For NaCl (rock salt), at which share of Cl replaced by I does the lattice parameter c come to 11.00 Å within 0.04 Å? This is settled by PBEsol calculations in SIESTA 5.4.2. Only 0, 33.3, 66.7, 83.3 and 100 % are on offer as run settings.

The first run, at 33.3 %, gives 10.24 Å. The value is below the target. With only one point the direction is unknown, so we try 66.7 %, which gives 10.65 Å.

The last two runs, joined by a straight line, point to roughly 95 %. Running at 100 %, the nearest available, gives 11.09 Å. Between 66.7 % and 100 % the value passes the target, so 83.3 % is tried next. Result: 10.88 Å. Neither 83.3 % nor 100 % is close enough, although 11.00 Å lies between their results and no setting exists in between. The nearer of the two is 100 %, at 11.09 Å. A linear estimate gives roughly 93 % for the target.